Which of 12 crystals that contain tantalum has a formation energy of −2.8610 eV/atom, within a tolerance of 0.1000 eV/atom? To answer this, the formation energy of individual candidates is calculated in turn with RPA@r2SCAN in VASP 6.6.1. The calculations were performed on crystal structures that had first been relaxed with r2SCAN. The mean atomic mass of each candidate is already known and is listed in the following table.

| candidate | mean atomic mass (u) |
|---|---|
| TaMo2N3 (R32) | 69.15 |
| TaMoCN (R3m) | 75.73 |
| SrTaO3 (cubic perovskite) | 63.31 |
| Ta3Ru (Fm-3m) | 160.98 |
| KTaO2 (P6_3/mmc) | 63.01 |
| TaP (rock salt) | 105.96 |
| TaN (NiAs type) | 97.48 |
| TaV3C4 (Pm-3m) | 47.73 |
| KLiTa2O6 (Fm-3m) | 50.39 |
| TaC (zinc blende) | 96.48 |
| Ta2SiGe3 (C2) | 101.31 |
| TaAu (P4/nmm) | 188.96 |

For crystals that contain tantalum, previous results suggest that the mean atomic mass and the formation energy tend to rise together: those with a higher mean atomic mass mostly have a higher formation energy. This serves as a guide in the present search.

Starting with TaMoCN, the calculated formation energy is −0.4958 eV/atom.

Since the result exceeds the target, the next candidate is chosen with a lower mean atomic mass. This is KLiTa2O6, with a mean atomic mass of 50.39 u, and its calculation yields −2.8010 eV/atom.

The result matches the target of −2.8610 eV/atom within the tolerance, so this crystal is identified as the one sought.